Goal: find the biaxial strain in the (001) plane at which the density of Mg3Zn3W2N8 (Pm) reaches 6.08 g/cm³, within 0.01 g/cm³. Calculations with SevenNet-l3i5 in SevenNet answer this. Runs are possible only at -1.5, 0, +1.5 and +3 %.

Run one is at 0 % and gives 5.98 g/cm³.

Current result too low, and stretching a crystal usually lowers its density, so the search moves to -1.5 %. Result: 6.08 g/cm³.

This is within the tolerance, so the search ends.